The task is to determine the biaxial strain in the (001) plane that brings the volume per atom of Ni3PdSi2Sn2 (Pm) to 14.953 Å³ ± 0.007 Å³, by calculations with PBEsol in VASP. Calculations are available only at -1.5, -1, -0.5 and 0 %.

Run one is made at 0 % and gives 15.043 Å³. So far the result is too high. It is known that stretching a crystal usually gives it more volume. The search therefore moves to -0.5 %, which gives 14.996 Å³. A straight line through the last two runs reaches the target at about -0.96 %. The nearest available setting is -1 %, which gives 14.949 Å³. The target was 14.953 Å³. This result is within the tolerance, so no further run is needed.